Selecting from single layers by minimum direct gap

The aim is to find, among 9 single layers, a crystal whose minimum direct gap is 1.665 eV to within 0.090 eV. The minimum direct gap was computed with LAK in VASP, one candidate at a time. For each candidate, the mean nearest-neighbour distance is already known from earlier calculations, as listed below.

| candidate | mean nearest-neighbour distance (Å) |
|---|---|
| WSe2 | 2.5542 |
| CdSn3O4 | 2.1847 |
| GaS | 2.3559 |
| Bi2Te3 | 3.1633 |
| SrBiS2F | 2.5760 |
| AlS | 2.3108 |
| InS | 2.5511 |
| Ge2SeS3 | 2.4411 |
| BN | 1.4483 |

Earlier results for single layers show that those with a larger mean nearest-neighbour distance mostly have a smaller minimum direct gap. We use this to guide the choice of candidates. We started with BN, which gives 5.498 eV. This is too high, so the next candidate should have a larger mean nearest-neighbour distance. We chose SrBiS2F, with a mean nearest-neighbour distance of 2.5760 Å, which gives 1.399 eV. The linear estimate based on the last two results is a mean nearest-neighbour distance of about 2.5028 Å. We therefore calculated InS, whose mean nearest-neighbour distance of 2.5511 Å is the closest among those left, and obtained 2.247 eV. The value lies above the target. A crystal with a larger mean nearest-neighbour distance is therefore next: WSe2, whose mean nearest-neighbour distance is 2.5542 Å. It gives 1.628 eV. The search is complete: this is the crystal being looked for.